At which biaxial strain in the (001) plane does the Fermi velocity of CdAu (CsCl type) reach 15.124 ×10⁵ m/s, within 0.020 ×10⁵ m/s? This was determined with PBEsol calculations in Quantum ESPRESSO. Only the settings 0, +0.8, +1.6 and +2.4 % were accessible in the calculations.

Starting at 0 %, the calculation yields 15.219 ×10⁵ m/s. The first run was made at one end of the available range, and its result was too high. Only settings on one side of it therefore remain, and the next run uses +1.6 %, which gives 15.077 ×10⁵ m/s. The linear estimate based on the last two runs is about +1.07 %. Running at the nearest available setting, +0.8 %, yields 15.176 ×10⁵ m/s. Between the adjacent settings +0.8 % and +1.6 % the results enclose 15.124 ×10⁵ m/s without either lying within the tolerance. A linear estimate between them gives about +1.22 %. The closest of the computed results is 15.077 ×10⁵ m/s, obtained for +1.6 %.

In the table that follows, each run mentioned above appears in the order in which it was performed.

| strain (%) | mean Fermi velocity (×10⁵ m/s) |
|---|---|
| 0 | 15.219 |
| 1.6 | 15.077 |
| 0.8 | 15.176 |